The pressure at which Zr2HfO6 (Immm) has a band gap of 3.551 eV (tolerance 0.008 eV) is determined from a series of PBE calculations with CP2K. The calculations used structures previously relaxed with PBEsol. Calculations are available only at 0, 4, 8, 12 and 16 GPa.

Run 1: 12 GPa, result 3.669 eV. Above target, direction unknown. A second run at 16 GPa gives 3.704 eV.

By a linear estimate from the two latest runs, the target lies at about -1.5 GPa. The run is made at 0 GPa, the nearest possible setting, and gives 3.549 eV. This meets the target within the tolerance. No further runs were made.